# Screening crystals that contain cadmium for a given mean nearest-neighbour distance

The aim is to find, among 14 crystals that contain cadmium, one whose mean nearest-neighbour distance equals 2.73 Å within 0.03 Å. Candidates are calculated one at a time with PBE+D3(BJ), using SIESTA. The mean atomic mass, known beforehand for all candidates, is given in the table below.

```
candidate   structure  mean atomic mass (u)
ZnCdSiGeO6         R3                    37
ZnCdO2           P3m1                    52
Zn5Cd2HgS8         Pm                    63
MgZnCd2Se4       Amm2                    79
CaCd2P2         P-3m1                    65
MgZn2CdTe4         Cm                    97
ZnCdC2O6          R-3                    30
CdSe         wurtzite                    96
CdHgTeSe         P3m1                   130
MgZnCd2Se4         P1                    79
CaZn6CdS8       P-42m                    50
Mg4CdSe5          R3m                    60
MgCdS10          C2/m                    38
ZnCdSe2          P3m1                    84
```

Among crystals that contain cadmium, a higher mean atomic mass mostly goes with a larger mean nearest-neighbour distance, according to earlier results. The search uses this trend.

1. We start with Zn5Cd2HgS8, which gives 2.36 Å.
2. The value is too low. We therefore turn to CdSe, whose mean atomic mass is higher at 96 u, and obtain 2.66 Å.
3. A straight line through the two most recent results meets the target at a mean atomic mass near 104 u. The nearest remaining candidate, MgZn2CdTe4 with 97 u, gives 2.67 Å.
4. This is below the target, so a crystal with a higher mean atomic mass is next: CdHgTeSe, with 130 u. It gives 2.72 Å.

This matches the target of 2.73 Å, so the search ends with this crystal.